I am searching for the biaxial strain in the (0001) plane that brings the density of InAlN2 (R3m) to 5.548 g/cm³, within 0.010 g/cm³. Each run is a PET-OMAD-S calculation in UPET. I can only run the calculations at -1, 0, +1 and +2 %.

I started at 0 % and got 5.462 g/cm³. Result is too low. From physics, stretching a crystal usually lowers its density. Next I ran -1 %, and it gave 5.544 g/cm³. Close enough to 5.548 g/cm³. Search done.